Which of 10 crystals of space group C2/m has a mean nearest-neighbour distance of 1.87 Å, within 0.04 Å? We calculate the mean nearest-neighbour distance with r2SCAN in VASP 6.6.1, one candidate at a time. We already know the mean atomic mass of all candidates, as the following table shows.

\begin{tabular}{lr}
\hline
candidate & mean atomic mass (u) \\
\hline
Hf2TiMoC4 & 68.6 \\
CsRbCu2S4 & 59.2 \\
Sn6Te2Se3S & 103.0 \\
TaGaO4 & 52.4 \\
Al3W2MoO12 & 40.9 \\
HfTiGe2O8 & 41.6 \\
Hf6TaNbC8 & 90.1 \\
GeSn4PbTe6 & 126.7 \\
Al3NiPtRu & 72.6 \\
Zr3HfC4 & 62.5 \\
\hline
\end{tabular}

For crystals of space group C2/m, earlier results point to a simple trend: the mean atomic mass and the mean nearest-neighbour distance tend to rise together, so a higher mean atomic mass mostly means a larger mean nearest-neighbour distance. That trend guides our choice.

Our first calculation is for Zr3HfC4, with a result of 2.34 Å. The value lies above the target, so we turn to HfTiGe2O8, whose mean atomic mass of 41.6 u is lower. It comes out at 1.92 Å. We are too high, which points to a crystal with a lower mean atomic mass. With 40.9 u, Al3W2MoO12 fits, and it gives 1.89 Å. This is the crystal we were looking for.